Using CHGNet 0.3.0 in the chgnet package, we calculate the elastic constant C11 of 10 crystals with the zinc-blende structure in sequence until one reaches 35.6 GPa within 1.0 GPa.

The candidates and their mean nearest-neighbour distance, as obtained in earlier calculations, are:

| candidate | mean nearest-neighbour distance (Å) |
|---|---|
| CdSe | 2.69 |
| GaSb | 2.69 |
| InP | 2.58 |
| MgTe | 2.82 |
| TlAs | 2.74 |
| InAs | 2.68 |
| GeSn | 2.70 |
| InSb | 2.88 |
| BAs | 2.10 |
| AlAs | 2.48 |

Prior data on crystals with the zinc-blende structure link a larger mean nearest-neighbour distance with a lower elastic constant C11 in most cases. This relation directs the search.

1. For GaSb, the first candidate, the elastic constant C11 comes out as 41.6 GPa.
2. The value is too high. Next comes TlAs, with a larger mean nearest-neighbour distance of 2.74 Å, giving 32.2 GPa.
3. A linear estimate from the last two results places the target near a mean nearest-neighbour distance of 2.72 Å. The closest remaining candidate, GeSn at 2.70 Å, yields 35.6 GPa.

This is the crystal sought, and the search ends after three runs.